Which isotropic strain gives BN (zinc blende) a pressure of -5.34 GPa? A deviation of up to 1.00 GPa is accepted. The pressure is calculated with r2SCAN in the unnamed code. The available settings are +0.5, +1, +1.5, +2, +2.5 and +3 %. No others can be computed.

The first run, at +2.5 %, gives -25.34 GPa. The result is too low, and compressing the lattice raises the pressure. So +1 % is the next setting. It yields -11.07 GPa.

A straight line through the last two results points to +0.40 %. The nearest setting we can use is +0.5 %. It gives -5.70 GPa. Close enough to the target of -5.34 GPa. The search ends after three runs.